## Finding the thickness of a film with (101) faces that gives Hf3Si2 (P4/mbm) a target density of states near the Fermi level

We want the density of states near the Fermi level of Hf3Si2 (P4/mbm) to come to 0.774 states/eV per atom, give or take 0.003 states/eV per atom, and we look for the thickness of a film with (101) faces that does this. Each run is a rev-vdW-DF2 calculation in CP2K 2026.2. Before these calculations, the structures had been relaxed with r2SCAN, which is not the method used for the values here. Only 4.8, 6.4, 8 and 9.6 Å can be chosen as settings for a run.

We begin with 8 Å, which gives 0.781 states/eV per atom. Since the result is too high and one run gives no direction, we add a run at 4.8 Å. It gives 0.888 states/eV per atom. The last step went the wrong way, so we turn to 9.6 Å, on the other side. This gives 0.773 states/eV per atom. This matches the target of 0.774 states/eV per atom within the tolerance, so the search stops after three runs.

For reference, all of these runs are collected here in the order they were carried out.

```
thickness (Å)  DOS within 0.2 eV of the Fermi level (states/eV per atom)
8                                                                  0.781
4.8                                                                0.888
9.6                                                                0.773
```